In this search, the setting that changes is the pressure, and the goal is a mean nearest-neighbour distance of 2.8650 Å for Ag (fcc), within 0.0030 Å. All runs use PET-MAD-S 1.6 in UPET. The calculations can only be carried out at a fixed set of settings, namely 0, 1.5, 3, 4.5 and 6 GPa.

A first calculation at 0 GPa yields 2.9121 Å. With the current result too high, physics offers a clear hint: pressure usually brings the atoms closer together. Following that hint, the search moves to 1.5 GPa, which gives 2.8957 Å.

Following a straight line through the latest two runs leads to roughly 4.3 GPa. At 4.5 GPa, the closest setting, the value is 2.8649 Å. That result lies within the tolerance, and the search ends here, after three runs.